Which of the 15 crystals of three elements reaches a density of 4.66 g/cm³, within 0.30 g/cm³? To answer this, PBE calculations in Quantum ESPRESSO are run for one candidate at a time. For every candidate, the known mean atomic mass is given in the following table.

| candidate | structure | mean atomic mass (u) |
|---|---|---|
| KMgCl3 | cubic perovskite | 34 |
| HfTiN | Cmmm | 80 |
| HfSiC2 | P3m1 | 58 |
| Sr3Ti2O7 | I4/mmm | 39 |
| Sc3InN4 | R-3m | 38 |
| ScVSi2 | Pmn2_1 | 38 |
| YGaSb2 | P3m1 | 101 |
| Co3Ni2Cu | P-3m1 | 60 |
| Pb2B2O5 | P-1 | 57 |
| NaS2N | Imm2 | 25 |
| Hg2PBr | P3m1 | 128 |
| TiSiO4 | Cmmm | 23 |
| ScAuGe | P4_2/mmc | 105 |
| ZrGeO4 | Cmmm | 38 |
| BaZrTe3 | P6_3/mmc | 122 |

Earlier results for crystals of three elements show that those with a higher mean atomic mass mostly have a higher density, and this guides the choice.

The first candidate is ScVSi2, with a density of 4.09 g/cm³. Too low. Next comes Sr3Ti2O7, whose mean atomic mass is higher, at 39 u, and its result is 4.93 g/cm³. Thus the crystal being looked for is found after two runs.